**Screening crystals that contain oxygen for a given minimum direct gap**

I went looking among 9 crystals that contain oxygen for one with a minimum direct gap of 3.446 eV (tolerance 0.100 eV), running Quantum ESPRESSO 7.5 with PBE+D3(BJ) on one candidate after another. The crystal structures I started from were relaxed with PBE.

For guidance I used the known mean atomic mass of each candidate, given in this table.

| candidate | structure | mean atomic mass (u) |
|---|---|---|
| SrSnO3 | cubic perovskite | 51 |
| AuSn2SbO6 | Pmm2 | 65 |
| SnCO4 | Cc | 32 |
| MgO | wurtzite | 20 |
| ZnSnO3 | C2/m | 46 |
| GeO2 | P3_121 | 35 |
| Lu2GaInO6 | P-6m2 | 63 |
| Ga2O3 | Ia-3 | 37 |
| AlGaIn2O6 | P-6m2 | 42 |

I chose with one rule in mind: for crystals that contain oxygen, earlier results show the mean atomic mass and the minimum direct gap mostly move in opposite directions, so a higher mean atomic mass points to a smaller minimum direct gap.

The first crystal I calculated was SrSnO3, which gave 1.774 eV. That was too low. I tried SnCO4 next, with a mean atomic mass of 32 u, which is lower, and found 1.905 eV. As the last result was too low, the search moved to a lower mean atomic mass and took MgO (20 u), giving 3.434 eV. So this is the crystal I was looking for, and I stopped after three runs.